Which pressure brings the density of GdBi2IO4 (P4/mmm) to 8.698 g/cm³? We accept results within 0.030 g/cm³. Each run is done with VASP 6.6.1 at the PBEsol level. Runs are only possible at 0, 2, 4 and 6 GPa.

The search begins at 2 GPa, with a result of 8.970 g/cm³.

The last result is too high. The relevant physics is that pressure raises the density. 0 GPa lies on the side this suggests. Its result is 8.717 g/cm³. That is close enough to 8.698 g/cm³. We stop after two runs.